## Picking a crystal by its electron affinity from films that contain chlorine

Which of 13 films that contain chlorine has an electron affinity of 4.443 eV, within 0.100 eV? We calculate the electron affinity for one candidate at a time, with PBEsol in GPAW 26.7.0.

We start from the band gap values of the candidates, which come from earlier calculations:

```
candidate        crystal structure                    film  band gap (eV)
RbCl(110)                CsCl type                  11.0 Å          4.316
Mg2AsCl(11-20)                 R3m                   8.7 Å          0.885
NaAgBrCl(11-20)                R3m                   4.1 Å          2.690
Ga2AsCl(100)                Pmn2_1                   8.0 Å          1.225
Na2MnCl4(010)                 Pbam                  11.7 Å          1.836
Na5Br2Cl3(100)                C2/m                  13.6 Å          4.438
K3Se2Cl3O7(010)                  –  8 Å, Se at the surface          2.395
PbCl2(110)                fluorite                   9.8 Å          3.366
CuCl(10-10)               wurtzite                  12.9 Å          1.120
BaCl2(001)                    Pnma                   9.4 Å          5.266
Cs5RbCl6(10-10)              P-3m1                  12.6 Å          3.290
Mg2PCl(11-20)                P-6m2                  11.2 Å          1.492
Ca2SbCl(11-20)                P3m1                   9.2 Å          1.290
```

In earlier results for films that contain chlorine, the electron affinity mostly falls as the band gap rises, so a larger band gap points to a smaller electron affinity. This guides our choice. The first candidate is K3Se2Cl3O7(010), with an electron affinity of 3.393 eV. This lies below the target. A crystal with a smaller band gap comes next, namely Mg2AsCl(11-20) (0.885 eV), and the result is 4.401 eV. This crystal meets the target within the tolerance, and the search ends after two runs.